The goal is a band gap of 3.71 eV, within 0.09 eV. The candidates are 10 crystals of three elements. We compute them one by one using WC in SIESTA. The geometries were fixed in advance. They had been relaxed with HSE06. Before any run, we have the mean atomic mass of each candidate. It is listed below.

```
candidate  structure  mean atomic mass (u)
NbAlO4          C2/m                    31
MgCN2       P6_3/mmc                    16
Zn2GeO4        I-42d                    38
CdSiP2         I-42d                    51
Zn2SiO4        I-42d                    32
GaAgO2          R-3m                    52
LaLuS3          Pnma                    82
VTlF8           Amm2                    41
TaNO          P2_1/c                    70
Ba3Lu2O6      I4/mmm                    78
```

We can lean on earlier results for crystals of three elements. In those, the band gap is mostly smaller where the mean atomic mass is higher. So we pick candidates with that in mind.

We calculate LaLuS3 first and get 2.11 eV. That is too low. So we want a crystal whose mean atomic mass is lower. We take CdSiP2, with a mean atomic mass of 51 u. It gives 1.28 eV. The rule of thumb fails for CdSiP2. Its result is further from the target. The mean atomic mass is only part of the picture. We fell short. So we pick MgCN2, which has a lower mean atomic mass of 16 u. The result is 3.72 eV. That result falls inside the tolerance. The search ends here with this crystal, after three runs.